This search examines 15 bismuth-doped crystals for a substitution energy of 3.13 eV, with a tolerance of 0.10 eV. Each candidate is calculated individually with PBEsol, using the unnamed plane-wave code.

Earlier calculations provide the distance to the site's neighbours for every candidate, as given in the following table.

| candidate | crystal structure | defect | mean distance to neighbours (Å) |
|---|---|---|---|
| Sr3SnO | Pm-3m | Bi-doped, cell of 35 atoms | 3.64 |
| Fe3Sn | P6_3/mmc | Bi-doped, cell of 24 atoms | 2.75 |
| Al3In4Sb7 | Cm | Bi-doped, cell of 42 atoms | 2.86 |
| Ti3NbCN3 | R3m | Bi-doped, cell of 32 atoms | 2.30 |
| TaCu3Te4 | P-43m | Bi-doped, cell of 32 atoms | 2.69 |
| K2GeSnSb2 | P3m1 | Bi-doped, cell of 48 atoms | 2.94 |
| Si3Sn | P2_1/m | Bi-doped, cell of 32 atoms | 2.75 |
| CdCu2GeTe4 | I-42m | Bi-doped, cell of 32 atoms | 2.70 |
| NbW2S6 | – | Bi-doped, sheet, cell of 45 atoms | 2.95 |
| Zr3Ti3SiGe2 | P-62m | Bi-doped, cell of 54 atoms | 2.88 |
| MgSe | wurtzite | Bi-doped, cell of 48 atoms | 2.93 |
| Si6GeC5 | Cm | Bi-doped, cell of 48 atoms | 2.49 |
| GeO2 | P3_121 | Bi-doped, cell of 27 atoms | 2.11 |
| ZnCdHg2Te4 | I-4 | Bi-doped, cell of 32 atoms | 3.02 |
| PtN2 | Pa-3 | Bi-doped, cell of 24 atoms | 2.28 |

For bismuth-doped crystals, earlier results indicate that the substitution energy is mostly lower where the distance to the site's neighbours is larger. This trend is used to choose the next candidate.

1. The search begins with Bi-doped PtN2, which gives 3.51 eV.
2. Since the result is too high, the search moves to a larger distance to the site's neighbours. The candidate Bi-doped Si6GeC5, whose distance to the site's neighbours is 2.49 Å, gives 3.15 eV.

It is thus the crystal that was sought, and the search ends here.